# Which strain along a shortest lattice vector under uniaxial stress gives WTeSe (single layer) the wanted work function

I looked for the strain along a shortest lattice vector under uniaxial stress that brings the work function of WTeSe (single layer) to 4.62 eV, within 0.01 eV, using PBE in GPAW and trying one setting after another. I should add that I can only run the calculations at 0, +1.5, +3 and +6 % and at nothing in between.

To begin with I tried 0 %, which gave 4.55 eV.

Since the starting run sat at the extreme end of the range and its result was already too low, the search could only move the other way. I tried +1.5 % next and got 4.62 eV.

Since this lies within the tolerance, the search was complete after two runs.